At which share of As replaced by Sb does the volume per atom of Mg3As2 (Pn-3m) reach 26.6 Å³, within 0.3 Å³? PET-OMat-S calculations in UPET answer this. The set of possible settings consists of 0, 25, 50, 75 and 100 % and nothing in between.

A first run at 0 % returns 24.1 Å³. Since the first run sits at the end of the range and falls short, the next step goes the only way left. We try 25 % and obtain 25.3 Å³.

A linear estimate puts the target at about 52 %. The closest available setting is 50 %, which yields 26.6 Å³. We accept this result, since it falls within the tolerance around the target 26.6 Å³. The search ends after three runs.

The table lists every run described above, in the order in which we make them.

| share replaced (%) | volume per atom (Å³) |
|---|---|
| 0 | 24.1 |
| 25 | 25.3 |
| 50 | 26.6 |